## Al5InN6 (P3m1): finding the pressure that gives a chosen change in volume per atom

At what pressure does the change in volume per atom of Al5InN6 (P3m1) reach -8.39 %, within 0.30 %? Calculations with PBEsol in VASP answer this question. Calculations can be run only at the settings 5, 10, 15 and 20 GPa.

The first run, at 15 GPa, gives -6.75 %. The first result is too high. A second run at 5 GPa is needed to see the trend, and it gives -2.51 %. By a linear estimate, the target lies at about 18.9 GPa. The closest setting we can use is 20 GPa, which gives -8.57 %. The tolerance is satisfied. The search therefore ends.